### A screen of crystals that contain oxygen for a chosen bulk modulus

Among 8 crystals that contain oxygen, the workflow searches for one with a bulk modulus of 129.8 GPa within 3.0 GPa. The bulk modulus is obtained from MACE-MPA-0 calculations in MACE, one candidate at a time.

Before the search begins, the formation energy of each candidate is taken from earlier calculations and listed in the table that follows.

\begin{tabular}{lr}
\hline
candidate & formation energy (eV/atom) \\
\hline
BaZrAl2O6 (P4/mmm) & -2.96 \\
ScTaO4 (P2\_1) & -3.32 \\
Ca2Zn2CdO5 (R3m) & -1.97 \\
Ba2GaOsO6 (Fm-3m) & -2.10 \\
AlGa2Cu3O6 (C2/m) & -1.70 \\
TaNb3O8 (Pmmm) & -2.64 \\
YTaSiGeO8 (I-4m2) & -2.81 \\
PdO2 (I4\_1/amd) & -0.32 \\
\hline
\end{tabular}

Among crystals that contain oxygen, a higher formation energy has mostly gone with a lower bulk modulus in earlier results. This trend guides the choice of candidates.

The first calculation is for AlGa2Cu3O6. Its bulk modulus comes out as 142.1 GPa.

Because the value is too high, the search turns to PdO2, which has a higher formation energy (−0.32 eV/atom). The calculation gives 129.7 GPa.

The target of 129.8 GPa is met by PdO2, with a calculated value of 129.7 GPa.